Which of 14 crystals of space group Imm2 has a shear modulus of 48 GPa, to within 4 GPa? We calculate the shear modulus for one candidate at a time, using SevenNet-l3i5 in SevenNet. We start from what earlier calculations have already established, namely the mean nearest-neighbour distance of each candidate, given in the table that follows.

```
candidate    mean nearest-neighbour distance (Å)
TiNbO4                                    1.9103
Hg5TeSe2S2                                2.6573
TaVN2                                     2.1417
CrPd3Rh5                                  2.6329
Al2Ga3As2P3                               2.3984
ZnCdHgTe3                                 2.7830
TaNb5As2P4                                2.5689
TiCoNiSi6                                 2.3665
Al3As2P                                   2.4117
HfSiGeSnO8                                1.8803
Al2Ga2InP5                                2.3933
ScNbFe2Mo2                                2.6391
Zn5TeSe2S2                                2.4283
AlGa2N3                                   1.9236
```

For crystals of space group Imm2, earlier results indicate that mean nearest-neighbour distance and shear modulus mostly run against each other. A larger mean nearest-neighbour distance tends to mean a smaller value of shear modulus, and we let this steer the search.

The search opens with Al2Ga3As2P3, whose shear modulus is 36 GPa.

We are below the target and therefore move to a smaller mean nearest-neighbour distance. For TiCoNiSi6, at 2.3665 Å, we find 45 GPa.

The result meets the condition, so this is the crystal sought, found after two runs.